### Tuning the lattice parameter c of SiGe2 (C2/m) by means of the pressure

At what pressure does the lattice parameter c of SiGe2 (C2/m) reach 5.48 Å, to within 0.01 Å? This is answered with a series of PBE calculations in GPAW 26.7.0. Calculations can be carried out only at 0, 2, 4 and 8 GPa, so any answer is restricted to these settings.

The search begins with a run at 0 GPa. The result is 5.66 Å. Because pressure usually shortens the lattice parameters and the current value is too high, the workflow selects 2 GPa as the next setting. It returns 5.61 Å. Drawing a straight line through the two most recent points suggests about 7.2 GPa. The closest setting that can be used is 8 GPa, yielding 5.49 Å. The result is close enough to 5.48 Å, and the search stops here after three runs.